The task is to find the biaxial strain in the (010) plane at which the strain normal to the plane of Si4Ge3Sn2C3 (Cm) reaches 1.64 %, within 0.20 %. This is determined by calculations with PBEsol in VASP 6.6.1. Runs are limited to -2.4, -1.2, +1.2 and +2.4 %.

A first calculation at -1.2 % yields 0.79 %.

The current result is too low. Since a crystal that is stretched in a plane usually gets thinner across it, the next run uses -2.4 %, on the side this indicates. It gives 1.54 %.

The deviation from the target is within the tolerance, which ends the search.